The task is to find a crystal with a density of states near the Fermi level of 0.575 states/eV per atom, within 0.010 states/eV per atom, among 11 crystals of space group Pm that contain silicon. Calculations run one by one with PBE in CP2K 2026.2. Each candidate's mean atomic mass is known in advance:

| candidate | mean atomic mass (u) |
|---|---|
| ZrTi2NbSi4 | 49 |
| NiPd2IrSi4 | 72 |
| Pt3RuSi2Ge2 | 111 |
| ZrTi2MoSi4 | 49 |
| CoNiSi4Ge2 | 47 |
| NiPdPt2Si4 | 83 |
| Zr2TiWSi4 | 66 |
| Ti3VSi3Ge | 44 |
| Ni3PtSi2Pb2 | 105 |
| Pd3PtSi3Ge | 84 |
| TiTaSiGe | 82 |

The search relies on earlier results for crystals of space group Pm that contain silicon. In these, the density of states near the Fermi level is mostly lower where the mean atomic mass is higher.

1. Starting candidate: Ni3PtSi2Pb2, with 0.382 states/eV per atom.
2. That is too low. Next comes a crystal with a lower mean atomic mass: Zr2TiWSi4, at 66 u. It gives 0.569 states/eV per atom.

This crystal fits. The search is complete after two runs.